We look for the pressure that brings the volume per atom of BaSe (rock salt) to 31.433 Å³, to within 0.300 Å³, calculating with MS2 in VASP 6.6.1. The settings available for the runs were 0, 2, 4 and 8 GPa, and no others.

We start at 0 GPa, which gives 36.308 Å³. The value so far is too high. Since pressure lowers the volume per atom, the next setting should lie on the side that corrects this, so we try 4 GPa, which gives 33.342 Å³. Going by a straight line through the last two runs, the target lies at about 6.6 GPa. So the next run is at 8 GPa, the nearest possible setting, which gives 31.300 Å³. The result is within the tolerance, so the search is complete after three runs in total.